**Finding the right strain along [1-100] under uniaxial stress for the density of NbW3SeS7 (P3m1)**

The aim was a density of 7.608 g/cm³ for NbW3SeS7 (P3m1), within 0.008 g/cm³, by adjusting the strain along [1-100] under uniaxial stress. All runs were GFN1-xTB calculations in tblite. Bear in mind that the only settings available for runs are -1, 0, +1 and +2 %.

The first run, at -1 %, gave 7.710 g/cm³.

So far the value had come out too high. As stretching a crystal usually lowers its density, the sensible next step was +1 %, and that run gave 7.607 g/cm³.

That falls within the tolerance, so no further runs were needed.